For TaNbCo4 (P-6m2), the biaxial strain in the (0001) plane giving a volume per atom of 11.9 Å³ within 0.1 Å³ is searched for, using PBEsol as implemented in Quantum ESPRESSO. The settings considered here are restricted to -2.4, 0, +1.2 and +2.4 %.

An initial run is made at 0 % and results in 12.2 Å³. It is known that stretching a crystal usually gives it more volume. With the current value too high, the calculation was therefore repeated at -2.4 %, which yielded 11.9 Å³. With this value, the target of 11.9 Å³ is met within the tolerance, so the search was ended after two runs.